At which biaxial strain in the (0001) plane does the density of MnTe (NiAs type) hit 8.730 g/cm³, within 0.020 g/cm³? We find out by running LDA calculations in GPAW. For this study, runs are limited to -1.2, 0, +1.2 and +2.4 %, with nothing in between.

We start at 0 % and get 8.871 g/cm³. So far the result is too high. We know that stretching a crystal usually lowers its density, so that points to +2.4 % as the next setting. It gives 8.568 g/cm³. From the last two runs, a linear estimate lands at about +1.1 %. The closest setting we can use is +1.2 %. Result: 8.719 g/cm³. That result is within the tolerance, which wraps up the search after three runs.